The aim is to find which of 10 crystals that contain iridium has a basal-plane phonon-limited resistivity at 300 K of 7.39 μΩ cm within 0.30 μΩ cm. Calculations with r2SCAN in the unnamed plane-wave code treat the candidates one after the other. Earlier calculations give the following values of Fermi velocity for the candidates.

| candidate | mean Fermi velocity (×10⁵ m/s) |
|---|---|
| Ir3Mo (P-6m2) | 4.90 |
| IrRu2 (CdI2 type) | 6.20 |
| CuIr (WC type) | 3.09 |
| Al2CuIr (P4/mmm) | 7.40 |
| NbRhIr2 (P4/mmm) | 6.41 |
| CuIr3 (P-6m2) | 4.18 |
| NiIr (R-3m) | 4.01 |
| Cu2Ir (CdI2 type) | 4.31 |
| TaCuIr2 (P4/mmm) | 6.01 |
| IrRu (P4/mmm) | 7.13 |

The choice of candidates follows a trend seen in earlier results for crystals that contain iridium. In these, a higher Fermi velocity usually comes with a lower basal-plane phonon-limited resistivity at 300 K.

The first candidate is Cu2Ir, whose basal-plane phonon-limited resistivity at 300 K comes out at 10.60 μΩ cm. The result lies above the target, which points to TaCuIr2 with its higher Fermi velocity of 6.01 ×10⁵ m/s. It yields 10.33 μΩ cm. The value exceeds the target. We therefore choose IrRu (P4/mmm), whose Fermi velocity is higher at 7.13 ×10⁵ m/s, and obtain 6.51 μΩ cm. A linear estimate from the last two results places the target near a Fermi velocity of 6.87 ×10⁵ m/s. The nearest remaining candidate, NbRhIr2 with 6.41 ×10⁵ m/s, yields 7.86 μΩ cm. The search does not yield a crystal. By the guiding rule and the computed results, a suitable crystal has a Fermi velocity above 6.41 ×10⁵ m/s and below 7.13 ×10⁵ m/s. None of the candidates left untried meets this condition. The nearest value among the results belongs to NbRhIr2 and amounts to 7.86 μΩ cm.